The task is to find the biaxial strain in the (010) plane at which WSiGeO6 (P2) has a volume per atom of 17.07 Å³, within 0.02 Å³, using rev-vdW-DF2 in VASP. The choice is limited to -1.6, -0.8, 0, +0.8 and +1.6 %, since runs are possible only there.

The search starts at -1.6 %, which gives 16.67 Å³. -0.8 % comes next and gives 16.77 Å³. It was chosen because the value so far is too low and stretching a crystal usually gives it more volume. A linear estimate from the last two runs puts the target near +1.60 %. The closest available setting is +1.6 %, which gives 17.07 Å³. The result is within the tolerance, and no further run is needed.